Using LDA in Quantum ESPRESSO 7.5, I look for the strain along [110] under uniaxial stress at which TaAl2Ni (I-4m2) reaches a volume per atom of 14.007 Å³, within 0.010 Å³. I can run calculations only at the following settings: 0, +1, +2 and +3 %.

Run one, at +1 %: 14.043 Å³. Result so far: too high. It is known that stretching a crystal usually gives it more volume, which points to 0 %. That run gives 13.977 Å³. I found no setting that works. The target of 14.007 Å³ lies between the results for 0 % and +1 %, which are neighbours in the list, yet both miss the tolerance. Closest: 0 %, with 13.977 Å³. Linear interpolation puts the target near +0.5 %.